**Selection among crystals of two elements by density**

This section searches 11 crystals of two elements for a density of 6.008 g/cm³ within 0.400 g/cm³, calculating one candidate at a time with PBEsol+D3(BJ)+ATM in GPAW 26.7.0.

The following table lists the candidates together with the mean atomic mass of each, already known.

| candidate | structure | mean atomic mass (u) |
|---|---|---|
| AlCu3 | Fm-3m | 54 |
| Nb3Sn | Pm-3n | 99 |
| CuO | Cccm | 40 |
| TiAu | WC type | 122 |
| TiW | Cmmm | 116 |
| TiRh | CsCl type | 75 |
| TiAl3 | Pmm2 | 32 |
| PbF2 | fluorite | 82 |
| InPd | CsCl type | 111 |
| TiAl3 | Cu3Au type | 32 |
| TaRu | CsCl type | 141 |

Among crystals of two elements, a higher mean atomic mass has mostly gone with a higher density in earlier results, and the choice is made accordingly. The search begins with TiRh. Its density is 8.816 g/cm³. Being above the target, the result points to a crystal with a lower mean atomic mass. For CuO, with 40 u, the calculation gives 6.231 g/cm³. The crystal sought has thereby been found, after two runs in total.